This search seeks the strain along [001] under uniaxial stress for which the mean nearest-neighbour distance of Hf3TiN2 (Amm2) equals 2.167 Å within 0.002 Å. All runs are PBEsol calculations in Quantum ESPRESSO 7.5. Only the settings -1.2, 0, +1.2 and +2.4 % are available for calculation.

Run 1 is at 0 % and gives 2.149 Å. The search has so far given a value that is too low. We used the fact that stretching a crystal usually moves its atoms apart to choose the next setting. That setting is +2.4 %. The result is 2.168 Å. This is within the tolerance. The search is complete.